This memo reports a search among 10 crystals of space group P422 for one with a lattice parameter a of 6.75 Å, to within 0.05 Å. Candidates are calculated one after another with PET-OMat-S using UPET.

The mean atomic mass of every candidate is already known and is listed below.

| candidate | mean atomic mass (u) |
|---|---|
| TaWSe8 | 99.66 |
| TiWTe8 | 125.25 |
| HfTi2NbO8 | 41.26 |
| In8CoCuPd2 | 104.49 |
| TaVSe8 | 86.37 |
| ZrWS8 | 53.15 |
| TaNbTe8 | 129.47 |
| Nb8Ni2SiSb | 84.21 |
| Mn2In8CuAu | 107.41 |
| Al8CoCu2Rh | 42.07 |

Guided by earlier results for crystals of space group P422, where a higher mean atomic mass mostly came with a larger lattice parameter a, the search picks candidates accordingly. The first candidate is TaWSe8, and its lattice parameter a comes out as 6.06 Å. Next, TaNbTe8, picked for its higher mean atomic mass of 129.47 u because the last value was too low. It returns 6.72 Å. Target of 6.75 Å met. This crystal is the one the search was after.